## Density of Si3SnO8 (Cmmm) as a function of strain along [100] under uniaxial stress

The strain along [100] under uniaxial stress is varied until the calculated density of Si3SnO8 (Cmmm) comes within 0.004 g/cm³ of 5.006 g/cm³. All runs use rigid-ion Morse in LAMMPS. The setting can take only the values -1.2, 0, +1.2 and +2.4 %, and no others are available for calculation.

The initial run is made at 0 % and gives 4.983 g/cm³. At this stage the result was too low. It is known that stretching a crystal usually lowers its density. Accordingly, the search moved to -1.2 %, where the calculated value was 5.008 g/cm³. This result lies within the tolerance, and the search ended. Interpolation between the runs places exactly 5.006 g/cm³ at about -1.10 %.